For SiGe2C (Pmm2), we look for the strain along [010] under uniaxial stress that brings the uniaxial stress to −1.581 GPa, allowing a tolerance of 0.300 GPa. Each run is a PBE calculation in the unnamed code. The settings open to us are limited to -2, -1, +1 and +2 %, so only these can be considered.

At +2 %, the first calculation yields 2.865 GPa. The result is too high. Physics helps with the next choice here: more stretching needs more tensile stress. Following this, we move to +1 %, which gives 1.489 GPa.

A linear estimate from the last two runs points to about −1.2 %. The nearest setting we can use is −1 %, and it gives −1.536 GPa. This is within the tolerance, so the search ends here.